## Fermi velocity of TiWC (P3m1) as a function of pressure

Goal: the pressure where TiWC (P3m1)'s Fermi velocity comes to 2.228 ×10⁵ m/s, within 0.005 ×10⁵ m/s. Calculations are done with PBEsol in GPAW. The choice of setting is limited to 0, 2.5, 5 and 10 GPa.

Start at 0 GPa. The result is 2.182 ×10⁵ m/s.

The first value was too low, and it came from an end setting. Only one direction is open. The next run uses 5 GPa and gives 2.231 ×10⁵ m/s.

This is within the tolerance of the target value. We stop here after two runs.

Interpolation between the runs puts exactly 2.228 ×10⁵ m/s at about 4.69 GPa.